At what biaxial strain in the (001) plane does Pd4Mo (I4/m) reach a density of 11.60 g/cm³, to within 0.01 g/cm³? To find out, we run MEAM calculations in LAMMPS at several settings. Only the following settings are available for runs: 0, +1, +2 and +3 %.

At 0 %, the first calculation comes out at 11.70 g/cm³.

The result so far is too high. Since stretching a crystal usually lowers its density, the next run moves to +1 %, which gives 11.64 g/cm³.

Drawing a straight line through the last two points puts the target near +1.7 %. We run at +2 %, the closest setting we can use, and get 11.58 g/cm³.

This search finishes without a setting inside the tolerance. The target of 11.60 g/cm³ sits between the results of the neighbouring settings +1 % and +2 %. The better of the two is +2 %, giving 11.58 g/cm³, and a straight line between them meets the target at roughly +1.7 %.